### Strain along [001] under uniaxial stress required for a given volume per atom of SnSeS (P2/m)

The task is to determine the strain along [001] under uniaxial stress at which the volume per atom of SnSeS (P2/m) reaches 24.268 Å³, within 0.010 Å³. This is addressed by calculations with PBE+D3(BJ) in the unnamed code. Calculations are available only at the following settings: 0, +1, +2 and +3 %.

The search begins at +3 %, which gives 24.352 Å³. With the result too high, the next setting is chosen on the side indicated by physics: stretching a crystal usually gives it more volume. The run at +1 % returns 24.190 Å³. Using a linear estimate from the last two runs, the target lies at about +2.0 %. The nearest available setting, +2 %, gives 24.272 Å³. This satisfies the tolerance, and the search is concluded.

All runs discussed in the preceding text are summarized in the table below, in order of execution.

| strain (%) | volume per atom (Å³) |
|---|---|
| 3 | 24.352 |
| 1 | 24.190 |
| 2 | 24.272 |